The task is to find the biaxial strain in the (100) plane that brings the density of Ta2Si (I4/mcm) to 13.551 g/cm³ within 0.030 g/cm³. To this end, calculations were performed with PET-OMat-S in UPET 0.3.1. Runs are possible at -1.5, 0, +1.5 and +3 % and at no other settings.

The initial run was made at 0 % and produced 13.329 g/cm³. Because stretching a crystal usually lowers its density, a value that is too low indicates which side of the range to pursue. The run at -1.5 % was chosen on that basis and yields 13.540 g/cm³. This lies within the tolerance of the target, and the search is concluded after two runs.